# Selecting one of the crystals of space group R3m by its mean nearest-neighbour distance

Our task is to find, among 11 crystals of space group R3m, a crystal whose mean nearest-neighbour distance equals 2.7018 Å within 0.0200 Å. Calculations with r2SCAN+D4 in VASP 6.6.1 are carried out for one candidate at a time.

For all candidates, the mean atomic mass is known in advance. The values are as follows.

```
candidate   mean atomic mass (u)
ZnCdTe2                    108.2
Cd2TeSe                    107.8
ZnCdSeS                     72.2
B12AsP                      16.8
InBiS3                      84.0
AlGa4Sb3N2                  69.9
Zn4CdSe2S3                  62.8
Sb2Te2Se                   115.5
GaS                         50.9
ZnCdSe2                     83.9
InSbSe3                     94.7
```

The choice is guided by a tendency seen in earlier results for crystals of space group R3m: a higher mean atomic mass mostly goes with a larger mean nearest-neighbour distance.

The first candidate is AlGa4Sb3N2. Its mean nearest-neighbour distance comes out as 2.2590 Å.

The result falls short of the target. We therefore turn to ZnCdTe2, whose mean atomic mass is higher at 108.2 u, and obtain 2.6862 Å.

This crystal is therefore the one sought, and the search ends here.